## Which biaxial strain in the (100) plane gives MgZnO2 (P-4m2) the desired volume per atom

We seek the biaxial strain in the (100) plane that brings the volume per atom of MgZnO2 (P-4m2) to 11.942 Å³. The tolerance is 0.020 Å³. Calculations use LDA in CP2K 2026.2. Calculations are available only at -1.2, 0, +1.2 and +2.4 %.

Run one uses 0 % and gives 11.627 Å³. Because stretching a crystal usually gives it more volume, a result that is too low points to +1.2 %. That setting gives 11.788 Å³. The last two runs suggest, by a straight line, about +2.3 %. The closest setting we can use is +2.4 %. It yields 11.947 Å³. It matches the target of 11.942 Å³ within the tolerance. No further runs are needed.